Using PET-OMat-S in UPET, the biaxial strain in the (0001) plane is varied until the in-plane stress of TiSi2C3 (P3m1) lies within 0.700 GPa of 3.455 GPa. Only the settings -1.5, -0.75, +0.75 and +1.5 % were available for the runs.

Starting at +1.5 %, the calculation gives 6.065 GPa. So far the result is too high, and because more stretching needs more tensile stress, the search moves to −0.75 %. There the calculation gives −3.384 GPa.

Linear estimation from the last two runs gives about +0.88 %. At +0.75 %, the closest setting available, the result is 3.141 GPa. With this value inside the tolerance, the search stops after three runs.